Search over biaxial strain in the (0001) plane for a wanted minimum direct gap of GaInTeSe (R3m)

The question was which biaxial strain in the (0001) plane gave GaInTeSe (R3m) a minimum direct gap of 0.46 eV, within 0.06 eV. It was answered with calculations using r2SCAN in VASP. These calculations started from structures that had already been relaxed with PBE+D3(BJ). Calculations could be carried out only at -3, -1.5, 0, +1.5 and +3 %.

At +3 %, the first run gave 0.26 eV. The first run sat at one end of the range of settings and fell short of the target. With settings left on one side only, 0 % was chosen next. It gave 0.76 eV. The last two runs, joined by a straight line, pointed to about +1.8 %. At +1.5 %, the closest available setting, the result was 0.47 eV. The tolerance was met at this point, and the search ended.